The problem is to find which of 8 crystals of space group P2_13 has a density of states near the Fermi level of 0.197 states/eV per atom, within 0.020 states/eV per atom. The density of states near the Fermi level is calculated with LDA in GPAW, for one candidate at a time.

Earlier work has established the volume per atom of all candidates. The values are as follows.

| candidate | volume per atom (Å³) |
|---|---|
| AlCo | 11.45 |
| AlRu | 13.43 |
| ReSi | 13.27 |
| PdSi | 13.78 |
| AlPt | 14.15 |
| MnSi | 10.92 |
| PtGe | 15.71 |
| NiSi | 10.92 |

For crystals of space group P2_13, earlier results indicate that the density of states near the Fermi level is mostly lower where the volume per atom is larger. The choice of candidate is guided accordingly.

Starting with AlCo, we obtain 0.744 states/eV per atom. As the result is too high, we proceed to AlPt, whose volume per atom of 14.15 Å³ is larger. The calculation gives 0.209 states/eV per atom. This crystal is therefore the one sought, and the search ends here.